The change in volume per atom of GaN (wurtzite) depends on the pressure, and MACE-MPA-0 runs in MACE are used to find where it reaches -1.424 %, within 0.200 %. The set of permitted settings is limited to 1.5, 3, 4.5 and 6 GPa.

A first calculation at 6 GPa gives -3.540 %. Only settings on one side of the first run remain, since that run sat at the end of the range and fell below the target. Running 4.5 GPa gives -2.716 %. The last two runs define a straight line that meets the target at about 2.1 GPa. The nearest possible setting, 1.5 GPa, yields -0.946 %. A straight line through the last two runs reaches the target at about 2.3 GPa. The nearest available setting is 3 GPa, which gives -1.851 %. Between 1.5 GPa and 3 GPa the result passes the target of -1.424 %, but both values stay outside the tolerance and no further setting is available. The best result is -1.851 %, at 3 GPa. A straight line through the two results reaches the target at about 2.3 GPa.

The following table records every run in the sequence in which it was carried out.

| pressure (GPa) | change in volume (%) |
|---|---|
| 6 | -3.540 |
| 4.5 | -2.716 |
| 1.5 | -0.946 |
| 3 | -1.851 |